# Candidate crystals that contain tantalum for a prescribed elastic constant C11

The search covers 12 crystals that contain tantalum. The target is an elastic constant C11 of 478.3 GPa with a tolerance of 20.0 GPa, and each candidate is calculated singly with MACE-MPA-0 in MACE. Earlier calculations give the volume per atom of each candidate. The values are listed below.

```
candidate              volume per atom (Å³)
TiTaN2 (R-3m)                         10.10
TaNiSi (half-Heusler)                 14.91
TaNb4CN4 (P3m1)                       11.05
Ta2V2CN3 (P3m1)                        9.73
TaPtGe (P4/nmm)                       17.15
TaVW2 (P4/mmm)                        15.99
Ta2NbVC2N2 (P3m1)                     10.78
TiTaCu2 (Heusler)                     14.60
YTaNi2Sn2 (R3m)                       19.62
TiTaN2 (P-3m1)                        10.40
HfTa2NbCo6Ge2 (P3m1)                  13.38
TaAlRu2 (Heusler)                     14.76
```

For crystals that contain tantalum, the elastic constant C11 has mostly decreased as the volume per atom increased in earlier results. The choice of the next candidate follows this pattern.

The first candidate is TiTaN2 (P-3m1). Its elastic constant C11 comes out as 565.0 GPa.

Too high a value calls for a larger volume per atom. The candidate Ta2NbVC2N2, with 10.78 Å³, is calculated next and gives 483.1 GPa.

This is the crystal that was looked for. No further candidate needs to be examined.